For Ta2WMoN4 (P3m1), the pressure is varied until the density reaches 13.840 g/cm³ within 0.010 g/cm³, with each run calculated by r2SCAN in VASP. At settings other than 0, 2, 4 and 8 GPa, no runs could be done.

The search begins at 4 GPa, and the result there is 13.992 g/cm³.

Up to this point the value was too high. It is known that pressure raises the density, so the search moved to 2 GPa and obtained 13.918 g/cm³.

From a straight line through the last two runs, the target should be reached near -0.1 GPa. The run at 0 GPa, the nearest available setting, gives 13.841 g/cm³.

This is within the tolerance, so the search ended after three runs.